I want to know at what share of Se replaced by Te the mean nearest-neighbour distance of BaSe (rock salt) comes to 3.4530 Å, within 0.0090 Å, and I determine this from PBEsol calculations run in VASP 6.6.1. The settings open to me are 0, 25, 50, 75 and 100 %. Nothing in between can be run.

My first setting was 0 %, which gives 3.2751 Å. I began at one end of the available settings. The value was too low, so the only settings left to try were on one side, and I continued with 25 %. It gave 3.3306 Å. From the last two runs, a linear estimate points to about 80 %, so I chose 75 % as the nearest available setting. It gives 3.4281 Å. Since the change went the right way but fell short, the next setting is 100 %, further along. Result: 3.4715 Å. The search ends without a match. Between the neighbouring settings 75 % and 100 % the result crosses 3.4530 Å, but neither run is within tolerance. I record 100 % as the closest, with 3.4715 Å, and estimate by straight-line interpolation that 3.4530 Å would be reached at about 89 %.